Candidates are taken from 8 crystals of space group P4/nmm and calculated one by one with FLEUR at the PBEsol level, until one has a degree of spin polarisation near the Fermi level within 2.0 % of 100.7 %. The calculations use structures previously relaxed with PBE.

Each candidate is listed with its known mean atomic mass.

| candidate | mean atomic mass (u) |
|---|---|
| CrBrCl | 55.78 |
| Fe2Sb | 77.82 |
| TaMnP | 88.95 |
| SrTiBePb2 | 111.78 |
| LaCrSbO | 82.17 |
| Fe2P | 47.55 |
| Fe2As | 62.20 |
| LaMnSbO | 82.90 |

The choice of the next candidate follows a trend seen in earlier results for crystals of space group P4/nmm: a higher mean atomic mass mostly comes with a lower degree of spin polarisation near the Fermi level.

1. The search starts with SrTiBePb2, which gives 11.4 %.
2. Too low. Next candidate with a lower mean atomic mass: CrBrCl (55.78 u), result 100.0 %.

The crystal sought has been found, after two runs.